## The strain along [100] under uniaxial stress at which MgZnCdO3 (Imm2) reaches a chosen density

For MgZnCdO3 (Imm2), the density is to be brought to 5.041 g/cm³, within 0.004 g/cm³, by choosing the strain along [100] under uniaxial stress. Calculations with MACE-MPA-0 in MACE at different settings settle the question. Calculations are available only at -3, -1.5, 0, +1.5 and +3 %, so the answer has to be chosen from among these settings.

At 0 %, the first run gives a value of 5.049 g/cm³.

We know that stretching a crystal usually lowers its density. With the value so far too high, this tells us to continue with +1.5 %, and that run yields 5.028 g/cm³. No available setting meets the tolerance. The settings 0 % and +1.5 % are neighbours and their results bracket 5.041 g/cm³, but both miss it by too much. The best we can offer is 0 %, which gives 5.049 g/cm³, while linear interpolation between the two places the target at roughly +0.6 %.